At which pressure does the band gap of Cu2O (Pn-3m) come to 0.78 eV? The tolerance is 0.03 eV. To answer this, I ran G0W0@PBE calculations in VASP. The structures used here come from an earlier relaxation with PBEsol. We were limited to runs at 0, 5, 10, 15 and 20 GPa.

I started at 10 GPa. This gives 0.91 eV. The first result is too high. It is not yet clear which way to go. To find out, a run at 5 GPa follows. It gives 1.07 eV. A straight line through the last two runs reaches the target at about 14.1 GPa. The nearest available setting is 15 GPa. It gives 0.77 eV. The result matches 0.78 eV within the tolerance. So the search stops after three runs.